Using UPET with PET-OMat-S, we search for the share of N replaced by O at which the lattice parameter c of Si3N4 (P6_3/m) equals 2.9258 Å within 0.0008 Å. The runs are restricted to 0, 3.12, 6.25 and 12.5 %, and no other settings can be used.

A first run at 12.5 % yields 2.9417 Å. At the extreme setting the value is too high. With no setting further out to try, the search has to continue on the opposite side, and 6.25 % is the next candidate. Its result is 2.9282 Å.

That moved the value the right way, though not far enough. Going further, to 3.12 %, gives 2.9242 Å. Neither 3.12 % nor 6.25 % gives a result within the tolerance, even though the target of 2.9258 Å lies between them and they are adjacent settings. The closest result is that of 3.12 %, namely 2.9242 Å, and a linear estimate places the target at about 4.4 %.